### The biaxial strain in the (110) plane at which ZrV2 (cubic Laves) attains a given strain normal to the plane

Calculations with SevenNet-l3i5 in SevenNet serve to find the biaxial strain in the (110) plane at which the strain normal to the plane of ZrV2 (cubic Laves) equals 1.352 % within 0.200 %. No settings other than -1, -0.5, +0.5 and +1 % were accessible to the calculations.

The search starts at -0.5 %, which gives 0.976 %. The value so far is too low. Since a crystal that is stretched in a plane usually gets thinner across it, the next setting is -1 %, which gives 1.917 %. Neither -1 % nor -0.5 %, adjacent among the available settings, gives a result within the tolerance, although the target of 1.352 % lies between them. The better of the two is -0.5 %, with 0.976 %. A straight line through both results meets the target at roughly -0.70 %.